Our target is a minimum direct gap of 2.733 eV, within 0.090 eV, among 12 crystals that contain lead. The minimum direct gap is calculated one crystal at a time with PBE in VASP. We start from known values. Earlier calculations give the following mean nearest-neighbour distances:

| candidate | mean nearest-neighbour distance (Å) |
|---|---|
| SiPb2O4 (I4/mmm) | 2.051 |
| HfTi2Pb3O9 (P4mm) | 2.038 |
| ZrTiPb2O6 (Imm2) | 2.044 |
| RbPb2IO6 (Fm-3m) | 2.202 |
| CdPbTe2 (I4/mcm) | 3.050 |
| SnPb4Te4Se (Imm2) | 3.167 |
| TaPb2BiS6 (C2/m) | 2.577 |
| Si3Pb2C5 (Cm) | 1.970 |
| Cs2GePbCl6 (P4/mmm) | 2.939 |
| CdPb4Se5 (I-4m2) | 2.904 |
| TaPb2BiO6 (R-3) | 2.166 |
| GePbBr4 (C2/m) | 3.034 |

We can use a trend from earlier results. For crystals that contain lead, the minimum direct gap is mostly smaller where the mean nearest-neighbour distance is larger. We begin with SnPb4Te4Se, which gives 0.448 eV. Below the target, so we choose HfTi2Pb3O9, whose mean nearest-neighbour distance of 2.038 Å is smaller, and obtain 2.694 eV. This is the crystal we were looking for, found after two runs.